### In-plane stress of Cr4Mo4CN7 (P3m1) as a function of biaxial strain in the (0001) plane

The task is to determine the biaxial strain in the (0001) plane that brings the in-plane stress of Cr4Mo4CN7 (P3m1) to -15.076 GPa, allowing a deviation of 1.000 GPa. Each run is a MACE-MPA-0 calculation in MACE. Consider only -2, -1, +1 and +2 %, since runs at any other setting are not possible here.

The run at -1 % returns -7.097 GPa. The value so far is too high. Since more stretching needs more tensile stress, the next setting is -2 %. It gives -14.438 GPa. The result is within the tolerance of the target value, so no further run is needed. The search took two runs.